### Searching crystals of space group R3m for a target band gap

The question here is which of the 12 crystals of space group R3m comes to a band gap of 4.25 eV, to within 0.20 eV. Calculations are done one candidate at a time, with HSE06 in VASP. All structures were relaxed with PBEsol in an earlier step, and were not relaxed again for these calculations. The mean atomic mass of each candidate is already known and is listed below.

| candidate | mean atomic mass (u) |
|---|---|
| MgZnTeSe | 74.06 |
| LuScO3 | 53.58 |
| Al4InSb5 | 83.15 |
| InGaZnO4 | 44.85 |
| ScInO3 | 41.55 |
| MgSO | 24.12 |
| AlInBi2 | 139.94 |
| Si3Sn | 50.74 |
| ZnPbSeS | 95.90 |
| Mg2Cd2HgS5 | 63.43 |
| TiGeSn2O8 | 40.49 |
| AlBN2 | 16.45 |

Earlier results for crystals of space group R3m show that those with a higher mean atomic mass mostly have a smaller band gap, and this guided the choice of candidates.

A first calculation for Si3Sn returns 0.66 eV. To bring the value up, a candidate with a lower mean atomic mass is needed. AlBN2, whose mean atomic mass is 16.45 u, gives 4.41 eV. As this is close enough to the target of 4.25 eV, no further crystals were examined.